Which of 8 crystals that contain manganese has a longitudinal speed of sound of 6.39 km/s, within 0.06 km/s? We calculate the longitudinal speed of sound for one candidate at a time, with PBEsol in the unnamed code. Earlier work gives us the mean nearest-neighbour distance for all candidates. The table collects them.

| candidate | structure | mean nearest-neighbour distance (Å) |
|---|---|---|
| La2Mn2O7 | Fd-3m | 2.0143 |
| MnCo3 | Cu3Au type | 2.4312 |
| Lu2Mn2O7 | Fd-3m | 1.9536 |
| MnCo5Pt2 | I4/mmm | 2.5567 |
| MnCo2Sb | Heusler | 2.5677 |
| NbMn2Ge | Ama2 | 2.3798 |
| MnAlFeAu | F-43m | 2.5950 |
| Mn2ZnNi | P4/mmm | 2.5173 |

For crystals that contain manganese, earlier results link the two properties: when the mean nearest-neighbour distance is larger, the longitudinal speed of sound is mostly lower. We choose candidates with this in mind. We start with La2Mn2O7. The result is 7.01 km/s. This is too high. So we pick a crystal with a larger mean nearest-neighbour distance: NbMn2Ge, with 2.3798 Å. It gives 6.38 km/s. This crystal fits the target of 6.39 km/s. We end the search here.